# Adjusting pressure to reach a chosen density in CdAuSb (P4/nmm)

This workflow looks for the pressure that brings the density of CdAuSb (P4/nmm) to 10.172 g/cm³, allowing a deviation of 0.020 g/cm³, and answers the question with LDA calculations in the unnamed code. Calculations are limited to a fixed set of settings, namely 0, 1, 2, 3 and 4 GPa.

The first run, at 0 GPa, gives 10.028 g/cm³.

It is known that pressure raises the density. With the value so far too low, the workflow continues on the side this indicates and calculates 1 GPa, which yields 10.161 g/cm³. This result lies within the tolerance around the target of 10.172 g/cm³, so the search stops here after two runs.